PET-MAD-S 1.6 calculations in UPET, one candidate at a time, are used to find which of 16 crystals of space group P-3m1 has an elastic constant C44 of 206 GPa to within 8 GPa. Earlier calculations give the mean nearest-neighbour distance of each candidate:

| candidate | mean nearest-neighbour distance (Å) |
|---|---|
| Cd6Te5Se | 3.0014 |
| V3WP4 | 2.3926 |
| Ag3Bi2AsSe6 | 2.8533 |
| Cs2TiWCl6 | 2.6996 |
| Lu2ScAl9 | 2.9148 |
| KAgI2 | 3.1963 |
| Hf2TiC3 | 2.2601 |
| GaIn2H9 | 1.7961 |
| Ti3WN4 | 2.1450 |
| TiMoN2 | 2.1407 |
| Nb3Mo3C2N4 | 2.2039 |
| Zr2MoN3 | 2.2370 |
| Li2LaYCu4P4 | 2.4886 |
| Ge2PbTe3 | 3.0505 |
| HfTa2N3 | 2.2084 |
| Lu2InN3 | 2.3380 |

The choice of candidates follows a trend seen earlier for crystals of space group P-3m1. Those with a larger mean nearest-neighbour distance mostly have a lower elastic constant C44. The search starts at Cd6Te5Se, which gives an elastic constant C44 of 27 GPa. The result is too low. Moving to a smaller mean nearest-neighbour distance, TiMoN2 at 2.1407 Å gives 233 GPa. A straight line through the last two results puts the target at a mean nearest-neighbour distance of about 2.2535 Å. Nearest remaining: Hf2TiC3 (2.2601 Å), which gives 186 GPa. A linear estimate puts the target at a mean nearest-neighbour distance of about 2.2093 Å. HfTa2N3 comes nearest with 2.2084 Å and yields 167 GPa. HfTa2N3 does not follow the trend in mean nearest-neighbour distance and moves away from the target. Proceeding with the remaining candidates. To bring the value up, Ti3WN4 is chosen for its smaller mean nearest-neighbour distance (2.1450 Å). Result: 211 GPa. This crystal is the one that was looked for, and the search ends.